For AlGaInP3 (Cm), the aim is a density of 3.646 g/cm³, within 0.009 g/cm³, and the pressure needed for it is sought through calculations with GFN1-xTB in tblite. Runs could be performed at 0, 1, 2 and 4 GPa and at no other settings.

To begin with, a run at 4 GPa gives 3.838 g/cm³. The value so far was too high. Since pressure raises the density, the next run moved to 2 GPa, which gave 3.750 g/cm³.

A straight line through the last two runs reaches the target at about -0.4 GPa. The nearest available setting is 0 GPa, which gives 3.652 g/cm³. Since this is within the tolerance of the target value, the search was complete after three runs.